**Searching crystals that contain gallium for a target volume per atom**

The target is a volume per atom of 10.2 Å³ with a tolerance of 0.3 Å³, among 10 crystals that contain gallium. Calculations use PBE+U in VASP 6.6.1, one candidate at a time. The candidates and their known mean atomic masses:

| candidate | structure | mean atomic mass (u) |
|---|---|---|
| MnGaTl2F7 | Imma | 60.6 |
| Ga2Co2Sb2O9 | Pbam | 43.0 |
| GdGa8Cu2Rh2 | Fmmm | 80.6 |
| Li2Mn3GaO6 | C2 | 28.7 |
| GaFeAg2F7 | Imma | 43.1 |
| AlGaFe4O8 | F-43m | 32.0 |
| Ga2NiO4 | Imma | 37.4 |
| Eu2GaInO5 | Ima2 | 63.2 |
| Gd6Al8Ga8Pd7 | Fm-3m | 84.9 |
| EuGa2Ir3 | P6/mmm | 144.7 |

The choice follows a trend from earlier results for crystals that contain gallium: where the mean atomic mass is higher, the volume per atom is mostly larger as well. The search starts with EuGa2Ir3, which yields 18.0 Å³. To bring the value down, the next choice has a lower mean atomic mass: MnGaTl2F7, with 60.6 u, giving 16.6 Å³. The value is too high. Moving to a lower mean atomic mass, we take Li2Mn3GaO6, whose mean atomic mass is 28.7 u, and obtain 10.1 Å³. This crystal is the one that was looked for, so the search ends after three runs.